I have 13 crystals of two elements to choose from and want one with an effective electron mass of 0.540 mₑ, within 0.020 mₑ. The effective electron mass is calculated with PBE in FLEUR, candidate by candidate. The crystal structures used here had already been relaxed with PBEsol.

Earlier calculations give the band gap of each candidate, listed in the table below.

```
candidate,structure,band gap (eV)
K3Bi,Fm-3m,0.30
TlCl,CsCl type,1.93
CsCl,rock salt,5.05
MgF2,rutile,7.11
FeS2,Pa-3,0.31
Li3N,P6/mmm,1.10
PbS,rock salt,0.30
Cs3Sb,Fm-3m,0.95
CsF,rock salt,5.57
SrCl2,fluorite,5.45
Li3P,P6/mmm,0.97
ZrO2,P4_2/nmc,4.06
Mg3P2,Pn-3m,1.09
```

Among crystals of two elements, a larger band gap mostly goes with a larger effective electron mass, as earlier results show. This tells me which candidate to try.

First I calculate Li3P, which gives 0.392 mₑ. The value falls short of the target, so I move to TlCl, whose band gap of 1.93 eV is larger. The calculation gives 0.218 mₑ. For TlCl the result went against the rule of thumb and away from the target. This tells me that more than the band gap matters, and I go on with the search. Since the value is too low, I choose a crystal with a larger band gap, namely CsF at 5.57 eV. Its result is 0.409 mₑ. Too low, so the next candidate should have a larger band gap. I pick MgF2, with 7.11 eV, which gives 0.530 mₑ. This crystal meets the requirement, so no further candidates need to be checked.